### Search among crystals of space group I4/mmm for a specified value of the transverse speed of sound

Calculations with PBEsol in the unnamed code are used to find, among 9 crystals of space group I4/mmm, a crystal whose transverse speed of sound equals 2.81 km/s to within 0.10 km/s. Only one candidate is calculated at a time.

The mean nearest-neighbour distance of each candidate, known from earlier calculations, is listed in the following table.

| candidate | mean nearest-neighbour distance (Å) |
|---|---|
| AgAuSn | 2.769 |
| YSc2GaN4 | 2.173 |
| Ti2VCN2 | 2.069 |
| Nb7V | 2.789 |
| Al3Fe2 | 2.427 |
| AlCd2Cu5 | 2.547 |
| Sc2Al4FeGe2 | 2.541 |
| NbPt8 | 2.738 |
| W3Si4 | 2.573 |

For crystals of space group I4/mmm, a larger mean nearest-neighbour distance has been found in earlier results to go mostly with a lower transverse speed of sound, and the selection was guided accordingly.

The first candidate is W3Si4, for which a transverse speed of sound of 4.05 km/s is obtained.

Since the value is too high, the search moves to a larger mean nearest-neighbour distance. For AgAuSn, with 2.769 Å, 1.44 km/s is obtained.

Based on a straight line through the last two values, the target lies at a mean nearest-neighbour distance of approximately 2.666 Å. The closest candidate not yet calculated is NbPt8, at 2.738 Å, and its result is 2.22 km/s.

The search was concluded without a match. The mean nearest-neighbour distance required to reach 2.81 km/s was estimated from the preceding results and the guiding rule to lie between 2.573 Å and 2.738 Å, but none of the untried candidates has a value in that range. The nearest value, 2.22 km/s, was found for NbPt8.